Exercise: which of 10 crystals of space group P3m1 that contain sulfur has a formation energy of -0.524 eV/atom, within 0.010 eV/atom? The formation energy is calculated with PBE+D3 in SIESTA, one candidate at a time. Earlier calculations give the volume per atom of each candidate. They are listed below.

```
candidate,volume per atom (Å³)
Hg8Te2Se3S3,29.603
Ga4TeSe2S,26.045
In4TeSe2S,30.883
Cd5HgSe4S2,27.147
Cd5SnSe4S2,28.477
Ga4TeSeS2,25.138
In4TeSeS2,30.070
Zn5CdSeS5,20.809
ZnCd5Se4S2,26.112
MgCd5Se4S2,26.759
```

Earlier results for crystals of space group P3m1 that contain sulfur show that those with a larger volume per atom mostly have a higher formation energy. We use this to choose the next candidate.

The search begins with ZnCd5Se4S2, which gives -0.647 eV/atom. Too low. We move to a larger volume per atom and choose Cd5SnSe4S2 (28.477 Å³). This gives -0.576 eV/atom. A straight line through the last two results puts the target at a volume per atom of about 30.209 Å³. Of the crystals left, In4TeSeS2 comes nearest, with 30.070 Å³. It gives -0.531 eV/atom. This crystal is the one we were looking for.